**Selection of a crystal with a target maximum zone-centre phonon frequency without LO shift from crystals that contain phosphorus**

The question addressed here is which of 10 crystals that contain phosphorus has a maximum zone-centre phonon frequency without LO shift of 829.33 cm⁻¹, within 10.00 cm⁻¹. The maximum zone-centre phonon frequency without LO shift is calculated with LDA in CP2K, one candidate at a time. The following table lists the bulk modulus of the candidates, taken from earlier calculations.

| candidate | bulk modulus (GPa) |
|---|---|
| Cr3GaP (Pm-3m) | 117.32 |
| SnP2 (P2_1/m) | 36.19 |
| Al3As2P (P3m1) | 78.87 |
| In2SbP (P-4m2) | 56.41 |
| Al2PN (P-4m2) | 128.99 |
| BP (zinc blende) | 172.79 |
| Al4P3N (Amm2) | 99.61 |
| In2PBr (Pmn2_1) | 20.92 |
| Al2AsP (Pmn2_1) | 81.32 |
| GaIn2Sb2P (I-4m2) | 56.12 |

In earlier results for crystals that contain phosphorus, the bulk modulus and the maximum zone-centre phonon frequency without LO shift mostly rise together: a higher bulk modulus goes with a higher maximum zone-centre phonon frequency without LO shift. This is used to select candidates.

Starting with Cr3GaP, the calculation gives a maximum zone-centre phonon frequency without LO shift of 655.70 cm⁻¹. Since the value is too low, a candidate with a higher bulk modulus follows, namely BP with 172.79 GPa. The calculation gives 827.59 cm⁻¹. This crystal is therefore the one sought, and the search ends.